# Determination of the pressure at which TiTa5Ru6 (P2/m) attains a target density

For TiTa5Ru6 (P2/m), the pressure giving a density of 14.683 g/cm³, with a tolerance of 0.030 g/cm³, was searched for. The calculations were carried out at the PBEsol level using SIESTA. The accessible settings are restricted to 0, 3, 6 and 12 GPa, and no runs are possible at any other value.

Initially, 0 GPa was used, and 14.089 g/cm³ was obtained. So far the result is too low. It is known that pressure raises the density. Accordingly, 6 GPa is chosen as the next setting, and 14.391 g/cm³ is obtained. A straight line through the last two runs reaches the target at about 11.8 GPa. The nearest available setting, 12 GPa, was used next and gave 14.672 g/cm³. This lies within the tolerance, and the search is ended.